A search of crystals that contain silicon for a specified volume per atom

We screen 14 crystals that contain silicon for a volume per atom of 10.47 Å³, allowing 0.60 Å³, with sequential PBEsol calculations in VASP 6.6.1. The candidates and their known mean atomic mass are as follows.

```
candidate           mean atomic mass (u)
Co2NiMo2Si4 (P3m1)                  53.4
ZrTiV4Si12 (P2)                     37.8
NiPd2PtSi4 (P4mm)                   72.4
TiMoSi2Ge2 (F222)                   57.5
TiNiSi2Ge2 (C2)                     51.3
Al2Si2O7 (C2/c)                     20.2
Si2GeSn2Pb (P3m1)                   95.6
HfTaSi2 (P4/mmm)                   103.9
MgCu2SiTe4 (I-4)                    86.2
Zr3Mn8Si (P3m1)                     61.8
Si7Ge3SnC5 (Pm)                     37.1
HfSiSnC (Pmm2)                      84.3
Ta3Si3Ge5C (P3m1)                   83.5
SiGe3C (R3m)                        51.6
```

Among crystals that contain silicon, earlier results indicate that the mean atomic mass and the volume per atom mostly rise together, with a higher mean atomic mass pointing to a larger volume per atom. This guides the search. We start with Si2GeSn2Pb and obtain a volume per atom of 28.35 Å³. The result lies above the target, which points to Al2Si2O7 with its lower mean atomic mass of 20.2 u. It yields 10.61 Å³. This crystal fulfils the criterion, which concludes the search.